Finding a crystal with a set refractive index among crystals that contain caesium

Among 12 crystals that contain caesium, I am looking for one with a refractive index of 1.955, within 0.020. I calculate the refractive index one candidate at a time with LDA in VASP. I start from earlier calculations, which give the minimum direct gap for every candidate:

```
candidate	structure	minimum direct gap (eV)
CsKHI	P4mm	2.78
CsYTe2	R-3m	1.71
Cs2RbYF6	Fm-3m	6.35
CsAsF6	R-3	5.63
CsCdF3	cubic perovskite	4.56
Cs2NaYF6	Fm-3m	7.37
Cs2KYF6	Fm-3m	6.83
Cs2ICl	R-3m	3.84
Cs2CdSe2O6	R-3m	4.04
Cs4WTeO6	P3	2.17
Cs2LiYF6	Fm-3m	7.75
Cs2YAgF6	Fm-3m	3.28
```

I used a trend from earlier results for crystals that contain caesium. Those with a larger minimum direct gap mostly have a lower refractive index.

I started with CsKHI. Its refractive index comes out as 1.710.

The value is below the target. I therefore chose CsYTe2, with its smaller minimum direct gap of 1.71 eV, and got 2.690.

A straight line through the last two results puts the target at a minimum direct gap of about 2.51 eV. Of the remaining candidates, Cs4WTeO6 comes nearest (2.17 eV), and it gives 1.832.

At this stage I have no further candidate to try. According to my results and the rule behind the search, the minimum direct gap of the wanted crystal should be between 1.71 eV and 2.17 eV, and none of the untried crystals lies there. The closest I reached was 1.832, for Cs4WTeO6.